Picking out one of the crystals that contain palladium by its Debye temperature

The question is which of 13 crystals that contain palladium has a Debye temperature of 395.8 K, within 5.0 K. The Debye temperature is calculated for one candidate at a time with EAM in LAMMPS.

From earlier calculations, the mean nearest-neighbour distance of each candidate is already known:

| candidate | structure | mean nearest-neighbour distance (Å) |
|---|---|---|
| Fe2Ni9Pd | Cmmm | 2.486 |
| Fe2Co2NiPd3 | P2/m | 2.584 |
| Ni5Pd | P-3m1 | 2.509 |
| NiCuAgPd | Cm | 2.655 |
| ZrPd5 | F-43m | 2.746 |
| CoPdPt | P3m1 | 2.613 |
| CoNiPd2Pt2 | P4mm | 2.607 |
| Co2PdPt | P2_1/m | 2.553 |
| FeCoPdPt | Pmmm | 2.614 |
| CoNi2PdPt | Pm | 2.555 |
| Fe3Pd2Pt | P4/mmm | 2.628 |
| FeCoNi8PdPt | Pm | 2.473 |
| Fe3Co4Pd | Pm | 2.444 |

Since earlier results for crystals that contain palladium show that a larger mean nearest-neighbour distance mostly comes with a lower Debye temperature, that relation is used to decide which candidate to try.

The first candidate is FeCoNi8PdPt, and its Debye temperature comes out at 365.3 K.

That is too low, so the next candidate should have a mean nearest-neighbour distance that is smaller: Fe3Co4Pd, with 2.444 Å. It gives 392.9 K.

That matches the target of 395.8 K, and the search ends after two runs.